We search 8 crystals of space group R32 for one with a band gap of 1.981 eV, within 0.200 eV, computing candidates one by one with PBEsol in SIESTA 5.4.2. Below, each candidate is listed with its volume per atom from earlier calculations.

```
candidate,volume per atom (Å³)
LaAl2BiO6,10.813
Au5Pd,16.822
ScGaO3,10.756
YGa3B4O12,9.683
ScInO3,12.309
TiO2,22.457
ScAlO3,10.088
Cu5As,12.174
```

The choice is guided by earlier results for crystals of space group R32: where the volume per atom is larger, the band gap is mostly smaller.

Starting from YGa3B4O12, the calculated band gap is 4.583 eV. Above target, so we choose a larger volume per atom. Au5Pd (16.822 Å³) gives 0.000 eV. A linear estimate based on the last two results gives a volume per atom of about 13.736 Å³. Of the remaining crystals, ScInO3 is closest at 12.309 Å³, and its result is 2.693 eV. In short, no crystal was found for the target of 1.981 eV after three runs. Judging by the results and the search rule, the volume per atom should lie between 12.309 Å³ and 16.822 Å³, and no candidate left untried lies there. The closest so far is ScInO3's 2.693 eV.